Out of 11 films with (010) faces that contain germanium, I wanted one whose work function came to 4.782 eV within 0.020 eV. I ran PBEsol calculations in Quantum ESPRESSO, one candidate after another.

The table below lists the mean nearest-neighbour distance of each candidate, taken from earlier calculations.

```
candidate         crystal structure                    film  mean nearest-neighbour distance (Å)
ZrTiSiGe(010)                P2_1/m                   3.7 Å                                 2.55
PdPtGe2(010)                 Pmc2_1                   6.2 Å                                 2.45
Ti2Ir2Si3Ge(010)                  –  9 Å, Ge at the surface                                 2.40
Ni2Ge(010)                     Pnma                   3.8 Å                                 2.39
IrGe(010)                      Pnma                   3.6 Å                                 2.42
WMoSi3Ge(010)                  Amm2                   4.6 Å                                 2.53
ScVSi2Ge2(010)                 Amm2                   7.3 Å                                 2.52
NiPtGe2(010)                 Pmc2_1                  17.9 Å                                 2.39
Mo2Si3Ge(010)                  Amm2                   6.8 Å                                 2.56
Pt2SiGe(010)                 Pmc2_1                  18.1 Å                                 2.41
Ni2SiGe(010)                 P2_1/m                   5.1 Å                                 2.26
```

In earlier results for films with (010) faces that contain germanium, the work function was mostly smaller when the mean nearest-neighbour distance was larger, which I used to pick the next candidate.

I started with IrGe(010), which gave 4.701 eV. The result fell short, so the next pick was Ni2Ge(010), which has a smaller mean nearest-neighbour distance (2.39 Å). That gave 4.796 eV. The result was within the tolerance, so the search among the crystals ended here after two runs.